The question was which of 13 crystals of two elements has a minimum direct gap of 4.15 eV, to within 0.20 eV. I calculated the minimum direct gap for one candidate at a time with PBE in GPAW 26.7.0. I should mention that the crystal structures were relaxed beforehand with r2SCAN, not with the method used here. The mean atomic mass of every candidate is already known and is listed below.

| candidate | structure | mean atomic mass (u) |
|---|---|---|
| Os2Ge3 | P-4c2 | 119.67 |
| In2Se3 | Pnma | 93.31 |
| BeF2 | P3_121 | 15.67 |
| GaAs | wurtzite | 72.32 |
| CaCl2 | Pnnm | 36.99 |
| LiI | Cmcm | 66.92 |
| KCl | CsCl type | 37.27 |
| SiO2 | I-42d | 20.03 |
| TlCl | CsCl type | 119.91 |
| TiO2 | Pbcn | 26.62 |
| Si3Ge | R3m | 39.22 |
| ZrO2 | Pbcn | 41.07 |
| RbO | Immm | 50.73 |

I chose candidates with one trend in mind: in earlier results for crystals of two elements, those with a higher mean atomic mass tend to have a smaller minimum direct gap. I started with In2Se3, which came out at 0.91 eV. Being below the target, this pointed towards a lower mean atomic mass, so I took RbO next, with a mean atomic mass of 50.73 u, and got 1.98 eV. Too low, so I moved to a crystal with a lower mean atomic mass, namely SiO2 (20.03 u), which gave 5.94 eV. A straight line through the last two results puts the target at a mean atomic mass of about 33.91 u. Of those left, CaCl2 comes nearest with 36.99 u, and it gave 5.39 eV. Too high, so I moved to a crystal with a higher mean atomic mass, namely ZrO2 (41.07 u), which gave 4.14 eV. This crystal fits the target, so no further candidates needed checking.